Finding the thickness of a film with (010) faces for a target ionisation energy in AlIn2AsP2 (Cm)

We look for the thickness of a film with (010) faces at which AlIn2AsP2 (Cm) has an ionisation energy of 5.99 eV. A deviation of up to 0.01 eV is accepted. The calculations use PBE0@PBE in GPAW 26.7.0. The crystal structures had been relaxed beforehand with a different method, r2SCAN. Calculations are available only at 4.1, 6.2, 8.2 and 10.3 Å.

At 8.2 Å, the first run gives 6.04 eV.

The first value lies above the target. One run cannot tell which way to move. A second run at 10.3 Å gives 5.99 eV.

This is within the tolerance of the target. The search stops here.